Finding the thickness of a film with (010) faces that gives W2MoSi6 (Fmmm) a chosen density of states near the Fermi level

The question is this. At which thickness of a film with (010) faces does the density of states near the Fermi level of W2MoSi6 (Fmmm) reach 0.48 states/eV per atom, within 0.04 states/eV per atom? We answer it with calculations using PBE in GPAW. The choice is restricted. Runs are possible at 3.9, 7.9, 11.8 and 15.7 Å, and not at values in between.

The search begins at 7.9 Å, and this run gives 0.59 states/eV per atom. That is too high. One run does not show which way to go, so a second run follows at 3.9 Å. It gives 1.12 states/eV per atom. The last change went the wrong way. The next setting, 15.7 Å, lies on the other side and yields 0.35 states/eV per atom. The target is now enclosed by the runs at 7.9 Å and 15.7 Å. We pick 11.8 Å in between and obtain 0.47 states/eV per atom. We are now within the tolerance, and the search is complete.